Among 14 crystals of space group Fmmm, we look for one whose Debye temperature comes to 280.08 K, allowing 10.00 K. The Debye temperature is obtained with PBEsol in VASP, candidate by candidate. The table that follows lists the volume per atom of each candidate, taken from earlier calculations.

```
candidate   volume per atom (Å³)
CaPd2P2                   16.304
TaMo2                     15.992
PdPt3S4                   18.325
Ta2Mo                     16.812
Nb2Mo                     16.672
Cr2Pd3Pt3                 14.201
TaW2                      16.242
CoMo2                     13.484
NbMo2                     15.972
SrPd2As2                  19.432
Cs2AgAuO2                 26.223
Cs2Pd3S4                  25.931
Cs2Pd2PtS4                26.107
CaCu2Si2                  15.797
```

Previous results for crystals of space group Fmmm indicate that a larger volume per atom mostly comes with a lower Debye temperature. Candidates are chosen with this in mind. A first calculation, for TaW2, yields a Debye temperature of 331.24 K. Above the target as it is, this result calls for a crystal with a larger volume per atom. The choice falls on PdPt3S4, with 18.325 Å³, which gives 230.86 K. Fitting a straight line to the last two results gives about 17.304 Å³ as the volume per atom for the target. With 16.812 Å³, Ta2Mo is the nearest candidate left, and it comes out at 286.11 K. That matches the target of 280.08 K within the tolerance, so this is the crystal that was looked for.